The search looks among 11 crystals of two elements for one with a mean nearest-neighbour distance of 2.5730 Å ± 0.0400 Å. Candidates are calculated one by one with PET-OMat-S in UPET 0.3.1. The mean atomic mass of each candidate, known beforehand, is listed here.

```
candidate	mean atomic mass (u)
CsF (rock salt)	76.0
PtSi (P4/nmm)	111.6
V3Ga (Pm-3n)	55.6
Al2S3 (R-3c)	30.0
InSb (NiAs type)	118.3
Fe4Ni3 (C2/m)	57.1
CrN (I4/mmm)	33.0
BeF2 (P3_121)	15.7
MnNi2 (I4/mmm)	57.4
AlNi (Pmmn)	42.8
Ta3As5 (Pmmm)	114.7
```

Within crystals of two elements, earlier results link a higher mean atomic mass to a larger mean nearest-neighbour distance in most cases. Candidates are chosen with this in mind.

Candidate 1, AlNi, yields 2.4565 Å. Too low. Next is V3Ga, whose mean atomic mass is higher at 55.6 u. Result: 2.4639 Å. To bring the value up, MnNi2 is chosen for its higher mean atomic mass of 57.4 u. It yields 2.5010 Å. Since the value is below the target, the next candidate has a higher mean atomic mass: CsF at 76.0 u, giving 3.0590 Å. After four runs, the search ends without a match. The results and the guiding rule place the required mean atomic mass between 57.4 u and 76.0 u, but no untried candidate falls in that interval. The nearest value came from MnNi2, with 2.5010 Å.